Finding the biaxial strain in the (001) plane that gives HfSnTe4 (I-4) a target band gap

We look for the biaxial strain in the (001) plane at which HfSnTe4 (I-4) has a band gap of 0.253 eV, within 0.004 eV, and run PBE calculations in GPAW 26.7.0 to find it. Runs exist only at the following settings: -2.4, -1.2, 0, +1.2 and +2.4 %.

A first run at 0 % returns 0.306 eV.

The result exceeds the target. To learn which way to move, we add a run at -2.4 % and get 0.255 eV. With this result inside the tolerance, the search is complete.